The task is to pick out, from 8 crystals that contain lead, one with an effective hole mass of 0.18 mₑ within 0.01 mₑ. The candidates are calculated singly with TASK in GPAW. For the geometry, we relied on structures relaxed earlier with PBE. The table below collects the band gap of each candidate, taken from earlier calculations.

\begin{tabular}{lrr}
\hline
candidate & structure & band gap (eV) \\
\hline
CaHgPbSe3 & P-6 & 0.8 \\
ZnPbTeSe & R3m & 1.7 \\
Si3PbC4 & P3m1 & 1.1 \\
PbTiO3 & cubic perovskite & 2.4 \\
HfTiPb2O6 & Fm-3m & 3.3 \\
SiPbC2 & P3m1 & 0.5 \\
Cd5Pb3Te8 & Cm & 1.9 \\
ZrHfPb2O6 & P4mm & 3.6 \\
\hline
\end{tabular}

Among crystals that contain lead, a larger band gap has mostly gone with a larger effective hole mass in earlier results, so that is our guide here. Our first calculation, for Cd5Pb3Te8, gives 0.82 mₑ. Too high. Going to a smaller band gap, we tried SiPbC2 (0.5 eV) and got 0.18 mₑ. With that, we have found the crystal we wanted, and no further candidates need checking.